### Progress on finding a wanted formation energy among crystals that contain niobium

Which of 14 crystals that contain niobium has a formation energy of -0.604 eV/atom, within 0.090 eV/atom? We calculate the formation energy one candidate at a time with PBE in VASP 6.6.1.

The table below lists the mean atomic mass of each candidate, which is already known.

\begin{tabular}{lr}
\hline
candidate & mean atomic mass (u) \\
\hline
NbV2B2C (P-3m1) & 38 \\
ScNb (R-3m) & 69 \\
NbNiGe (Pnma) & 75 \\
Na2NbSbO6 (R3) & 36 \\
Zr2NbN3 (P-3m1) & 53 \\
NbAlO4 (P-4m2) & 31 \\
Nb2WMo (Pmm2) & 116 \\
Zr2TiNbSi8 (Pmm2) & 46 \\
Hf4NbN5 (I4/mmm) & 88 \\
Li3NbS4 (P-43m) & 30 \\
TaNb5S4O4 (Pm) & 60 \\
Zr2NbCo (I-42m) & 84 \\
Nb2NiWMo4 (P4/nmm) & 102 \\
Ta3NbN4 (P3m1) & 86 \\
\hline
\end{tabular}

The search relies on earlier results for crystals that contain niobium, in which a higher mean atomic mass mostly comes with a higher formation energy.

We start with Na2NbSbO6, which gives -2.060 eV/atom.

We are below the target and move to a higher mean atomic mass: Zr2NbCo, at 84 u, yields -0.122 eV/atom.

The last value lies above the target, so the next candidate needs a lower mean atomic mass. We choose ScNb (69 u), which gives 0.224 eV/atom.

The result for ScNb moves away from the target, against the rule of thumb, so mean atomic mass does not decide everything. We continue the search. To bring the value down, we take Zr2TiNbSi8, a crystal with a lower mean atomic mass of 46 u. The result is -0.566 eV/atom.

The result identifies this crystal as the one sought, which completes the search.